At what strain along [010] under uniaxial stress does Mo4Se5S3 (Cm) attain a transverse strain of −0.24 %, to within 0.02 %? Calculations with rev-vdW-DF2 in VASP 6.6.1 are used to answer this. Within this study, a crystal can be evaluated at -1, -0.5, +0.5 and +1 % only.

At −1 %, the initial calculation yields 0.23 %. The result up to this point is too high. Given that a crystal that is stretched in one direction usually shrinks across it, the setting +0.5 % is examined next. It gives −0.12 %. A linear estimate from the two latest runs gives approximately +1.01 %. The nearest available setting is +1 %, where the result is −0.24 %. This value satisfies the tolerance, and the search therefore ends.

The table that follows lists each of the runs described above, ordered as they were performed.

```json
[
  {"strain (%)": -1, "transverse strain (%)": 0.23},
  {"strain (%)": 0.5, "transverse strain (%)": -0.12},
  {"strain (%)": 1, "transverse strain (%)": -0.24}
]
```